For 8 crystals of space group R3 that contain oxygen, the aim was to find one with an elastic constant C33 of 248.6 GPa, within 3.0 GPa. The elastic constant C33 was obtained one candidate at a time, with PBE in CP2K 2026.2.

The mean nearest-neighbour distance of each candidate is known from earlier calculations and is listed below.

| candidate | mean nearest-neighbour distance (Å) |
|---|---|
| NaLiTa2O6 | 1.98 |
| TiZn2GeO6 | 1.92 |
| NaLiTaNbO6 | 1.97 |
| AlGaIn2O6 | 1.98 |
| Mg2HfGeO6 | 1.98 |
| GaIn2BiO6 | 2.12 |
| MgCdSn2O6 | 2.10 |
| Mg2ZrGeO6 | 1.99 |

The candidates were chosen with the help of earlier results for crystals of space group R3 that contain oxygen, in which a larger mean nearest-neighbour distance mostly goes together with a lower elastic constant C33. The search was started with NaLiTaNbO6, which gave 181.1 GPa. Too low, so the search moved to a smaller mean nearest-neighbour distance, choosing TiZn2GeO6 at 1.92 Å. It gave 248.3 GPa. The target of 248.6 GPa is met within the tolerance, so this crystal is the one that was sought.